### MgZnO2 (P-6m2) with the thickness of a film with (11-20) faces varied to match a required mean nearest-neighbour distance

The exercise asked at which thickness of a film with (11-20) faces the mean nearest-neighbour distance of MgZnO2 (P-6m2) reached 1.9900 Å, within 0.0005 Å. Calculations with rigid-ion Morse in LAMMPS were used to answer it. Only 3.5, 5.3, 7 and 8.8 Å were open to calculation, so the answer had to be chosen from among these values.

The first run, at 5.3 Å, gave 1.9890 Å. Too low, but one run alone did not reveal which way to move. A run at 7 Å followed and gave 1.9902 Å. With the result inside the tolerance around the target of 1.9900 Å, the search finished after two runs.